**Finding the biaxial strain in the (001) plane that gives Cs2SnPbCl6 (P4/mmm) the wanted mean nearest-neighbour distance**

Here's the question: at which biaxial strain in the (001) plane does the mean nearest-neighbour distance of Cs2SnPbCl6 (P4/mmm) reach 3.016 Å, to within 0.003 Å? We answer it with PBEsol calculations in VASP 6.6.1. Before guessing, remember that the setting can only be -2, -1, 0, +1 and +2 %, because those are the runs we are able to do.

Starting with 0 %, the result is 3.001 Å. So far the result is too low. We know that stretching a crystal usually moves its atoms apart. That points us to +2 %, which comes out at 3.025 Å. If the change were linear, the target would be at about +1.3 %. Nearest to that is +1 %, and the run there gives 3.014 Å. That is within the tolerance, so we stop.